At which biaxial strain in the (0001) plane does the density of GaInSbP (P3m1) reach 5.124 g/cm³, within 0.006 g/cm³? We answer this with PBEsol calculations in VASP 6.6.1. The setting must come from the list -0.5, 0, +0.5 and +1 %, as these are the only values at which a run is possible.

The search opens with a run at 0 %. It yields 5.206 g/cm³.

So far the value is too high. Given that stretching a crystal usually lowers its density, the search turns to +1 %, where the calculation yields 5.126 g/cm³.

Here the result reaches the target of 5.124 g/cm³ within the tolerance, and the search ends.